Which of 12 crystals that contain lutetium has a band gap of 1.810 eV, within 0.100 eV? We calculate the band gap one candidate at a time with WC in GPAW 26.7.0.

The table below lists the mean atomic mass of each candidate, which is already known.

```
candidate         structure  mean atomic mass (u)
LuGaO3     cubic perovskite                    59
LuAuSn         half-Heusler                   164
LuTaO4                I-4m2                    70
KLuS2                  R-3m                    70
LuTaO4                 Cmmm                    70
LuTaO4                P-4m2                    70
LaLuO3                 P3m1                    72
LuAu              CsCl type                   186
LuBi              rock salt                   192
LuGa5Co              P4/mmm                    83
Lu2Pd2Pb             P4/mbm                   154
LuAgS2                 R-3m                    87
```

Earlier results for crystals that contain lutetium show that those with a higher mean atomic mass mostly have a smaller band gap. This guides the choice of candidates.

1. Starting from LaLuO3, the calculated band gap is 4.030 eV.
2. Above target, so we choose a higher mean atomic mass. LuAuSn (164 u) gives 0.000 eV.
3. The value lies below the target. Next is LuAgS2, whose mean atomic mass of 87 u is lower, and it gives 1.858 eV.

With 1.858 eV, LuAgS2 reaches the target of 1.810 eV. This took three runs.